Which of 10 crystals of space group Immm that contain nitrogen comes to a density of 6.736 g/cm³, within 0.200 g/cm³? Calculations with PET-MAD-S 1.6 in UPET, made one candidate at a time, answer this. Below, each candidate is listed with its mean atomic mass, which is already known.

\begin{tabular}{lr}
\hline
candidate & mean atomic mass (u) \\
\hline
HfNb4N5 & 62 \\
Hf3Ti4N7 & 59 \\
ZrNb4N5 & 53 \\
TaNb2N3 & 68 \\
TiNb4N5 & 49 \\
YSc2N3 & 37 \\
Sc3In2N5 & 43 \\
Ti2VCN2 & 31 \\
Hf3CN2 & 96 \\
Ti3Nb2N5 & 40 \\
\hline
\end{tabular}

Among crystals of space group Immm that contain nitrogen, a higher mean atomic mass has mostly gone with a higher density in earlier results. This guided the choice of candidates. A first calculation for Hf3CN2 gave 13.345 g/cm³. The value was too high. TiNb4N5 has a lower mean atomic mass (49 u) and gave 7.736 g/cm³. I estimated the required mean atomic mass at about 41 u with a straight line through the last two points. Ti3Nb2N5, at 40 u, was the closest match left and gave 6.619 g/cm³. The calculation for Ti3Nb2N5 gave 6.619 g/cm³, which meets the target of 6.736 g/cm³.